# Setting the biaxial strain in the (10-10) plane to obtain a target Fermi velocity for Nb2CN (R-3m)

Our question concerns Nb2CN (R-3m): what biaxial strain in the (10-10) plane brings its Fermi velocity to 7.258 ×10⁵ m/s, give or take 0.008 ×10⁵ m/s? To find out, we run PBEsol calculations in VASP. You are limited to the settings -1, 0, +1 and +2 %, and no runs can be made at values in between.

A first run at 0 % gives a value of 7.239 ×10⁵ m/s.

The value lies below the target. Since one run does not show the direction, we try +2 % next, which gives 7.059 ×10⁵ m/s.

That moved us away from the target, so the next run is on the other side, at -1 %. It gives 7.258 ×10⁵ m/s.

This result is within the tolerance, which completes the search.